Among 11 crystals of two elements, we seek a crystal whose basal-plane product of resistivity and mean free path equals 7.390 ×10⁻¹⁶ Ω m² to within 0.700 ×10⁻¹⁶ Ω m². Candidates are calculated one after the other with PBE, using VASP 6.6.1.

For each candidate, the table below gives the volume per atom obtained in previous calculations.

| candidate | volume per atom (Å³) |
|---|---|
| NiTc (P4/nmm) | 12.7 |
| W4Mo (I4/m) | 16.1 |
| FeMo (P4/mmm) | 13.7 |
| Co2Ir (I4/mmm) | 12.2 |
| LiIr (WC type) | 13.5 |
| BaSi2 (CdI2 type) | 25.5 |
| Ru2Ge3 (I4/mmm) | 14.9 |
| Al2Cu (I4/mcm) | 14.9 |
| NiPt (I4_1/amd) | 13.4 |
| In3Ni2 (P-3m1) | 18.3 |
| Pt2O (CdI2 type) | 13.6 |

For crystals of two elements, previous calculations indicate that the basal-plane product of resistivity and mean free path is mostly larger where the volume per atom is larger. The candidates are selected on this basis.

The first calculation, for In3Ni2, yields a basal-plane product of resistivity and mean free path of 12.998 ×10⁻¹⁶ Ω m².

The result exceeds the target. The next candidate is therefore W4Mo, whose volume per atom is smaller at 16.1 Å³. Its result is 8.262 ×10⁻¹⁶ Ω m².

Too high a result calls for a smaller volume per atom. The candidate Ru2Ge3, at 14.9 Å³, gives 10.369 ×10⁻¹⁶ Ω m².

The rule of thumb fails for Ru2Ge3, whose result moved away from the target. Factors other than the volume per atom evidently contribute, and further candidates are examined. Since the value is too high, the search moves to a smaller volume per atom and takes FeMo (13.7 Å³), which yields 9.070 ×10⁻¹⁶ Ω m².

The value lies above the target. Choosing a smaller volume per atom, the next candidate is NiPt at 13.4 Å³, giving 6.768 ×10⁻¹⁶ Ω m².

With this result the search among the crystals is complete, after five runs.